Goal: a density of 5.94 g/cm³ for RuB4 (Pnnm), within 0.01 g/cm³, by choice of pressure. The runs are done with PBE in VASP. Only the settings 0, 2, 4, 6 and 8 GPa are available for runs.

The search begins at 4 GPa, with a result of 5.90 g/cm³.

It is known that pressure raises the density. The value so far is too low, so the next run uses 8 GPa, with a result of 5.99 g/cm³.

Fitting a straight line to the last two results puts the target near 5.8 GPa. The run at 6 GPa, the nearest setting, gives 5.94 g/cm³.

The result lies within the tolerance, and the target of 5.94 g/cm³ is met after three runs.